The density of states near the Fermi level of WSi2 (I4/mmm) is to be brought to 0.85 states/eV per atom, within 0.02 states/eV per atom, by varying the thickness of a film with (100) faces. Each run is a PBEsol calculation in VASP. Before these calculations, each structure was relaxed with PBE. Runs are possible only at the following settings: 4.8, 6.5, 8.1 and 9.7 Å.

Starting at 9.7 Å, the result is 0.51 states/eV per atom. An extreme setting was tried first, and its value is too low. The search therefore moves to the remaining side, starting with 6.5 Å, which yields 0.72 states/eV per atom. Right direction, too short a step. Going further, to 4.8 Å, gives 0.85 states/eV per atom. The target 0.85 states/eV per atom is met within the tolerance, and the search ends.